The search concerns 10 crystals of four elements. The aim is to find one with an effective hole mass of 0.49 mₑ ± 0.07 mₑ, calculating the candidates one at a time with GLLB-SC in GPAW. The structures used here are those obtained by relaxation with r2SCAN. The minimum direct gap of each candidate is known from earlier calculations and is listed below.

| candidate | structure | minimum direct gap (eV) |
|---|---|---|
| Al3InAs2P2 | Pmm2 | 2.343 |
| ZnHgSeS | P3m1 | 0.949 |
| Hf2SiGeO8 | Cmm2 | 5.349 |
| ZrSi2GeO8 | C2/m | 5.883 |
| Ba2BiSbO6 | Fm-3m | 4.262 |
| ZrTiPb2O6 | P4mm | 3.662 |
| Ti2SiSnO8 | Pmmm | 3.313 |
| MgZnHgS3 | P3m1 | 1.951 |
| MgIn4HgS8 | F-43m | 2.169 |
| SrCaHf2O6 | I-42m | 7.315 |

Earlier results for crystals of four elements show that those with a larger minimum direct gap mostly have a larger effective hole mass. This guides the choice. The search starts with Hf2SiGeO8, which gives 2.11 mₑ. A value above the target calls for a smaller minimum direct gap. The choice is MgZnHgS3, whose minimum direct gap is 1.951 eV, and its result is 0.49 mₑ. The target was 0.49 mₑ. This crystal meets it within the tolerance, so the search stops here.